Calculations with PET-OMAD-S (UPET) were used to establish which pressure brings the mean nearest-neighbour distance of C (diamond) to 1.539 Å, with a tolerance of 0.001 Å. At 0, 5, 10, 15 and 20 GPa, and at no other setting, runs could be performed.

The first run, at 10 GPa, gives 1.528 Å. Given that pressure usually brings the atoms closer together, and that the value so far is too low, the next setting is 5 GPa. It gives 1.533 Å. A straight line through the last two runs reaches the target at about -1.0 GPa. The nearest available setting is 0 GPa, which gives 1.539 Å. This lies within the tolerance, so the search ends here.